A hunt through chlorine vacancies for a given defect formation energy

Among 9 chlorine vacancies, we search for one with a defect formation energy of 1.720 eV, within 0.090 eV, calculating each candidate in turn with PBEsol in the unnamed plane-wave code.

Earlier work has calculated the maximum shift of a host atom for all candidates. The table lists them.

| candidate | crystal structure | defect | max. shift of a host atom (Å) |
|---|---|---|---|
| CaCl2O4 | – | Cl vacancy, sheet, cell of 27 atoms | 0.7 |
| K2PtCl4 | P4/mmm | Cl vacancy, cell of 27 atoms | 0.2 |
| ScCu2N2Cl | P-6m2 | Cl vacancy, cell of 23 atoms | 0.2 |
| Cu2WP2Cl2 | – | Cl vacancy, sheet, cell of 27 atoms | 0.7 |
| K2BrClO6 | R3m | Cl vacancy, cell of 69 atoms | 1.3 |
| Cd2PCl | R3m | Cl vacancy, cell of 27 atoms | 0.8 |
| PbClF | Pmmn | Cl vacancy, −2% biaxial strain in the (100) plane, cell of 23 atoms | 0.0 |
| KCl | Immm | Cl vacancy, −1% biaxial strain in the (110) plane, cell of 31 atoms | 0.0 |
| PbCl2 | Pnma | Cl vacancy (4-fold site), cell of 23 atoms | 0.6 |

In earlier results for chlorine vacancies, candidates whose maximum shift of a host atom is larger mostly have a defect formation energy that is lower. This guides which one the search tries.

First up is the Cl vacancy in Cu2WP2Cl2, yielding 3.001 eV.

That is too high, so we pick a crystal with a larger maximum shift of a host atom: the Cl vacancy in K2BrClO6, with 1.3 Å. It gives 1.671 eV.

The result for the Cl vacancy in K2BrClO6, 1.671 eV, meets the target, and the search ends after two runs.